# Setting the uniaxial stress of CdSe (wurtzite) by strain along [0001] under uniaxial stress

The goal is the strain along [0001] under uniaxial stress at which CdSe (wurtzite) has a uniaxial stress of -1.2 GPa, to within 0.2 GPa. Each run uses PBEsol in GPAW. Only -3, -1.5, +1.5 and +3 % are open to calculation.

A first calculation at -1.5 % gives -0.9 GPa. The result is too high, and more stretching needs more tensile stress. So -3 % is the next setting. It yields -1.7 GPa. No available setting works. The results for -3 % and -1.5 % straddle the target of -1.2 GPa, yet neither is within the tolerance. We report -1.5 %, which gives -0.9 GPa. A linear estimate places the target at about -2.1 %.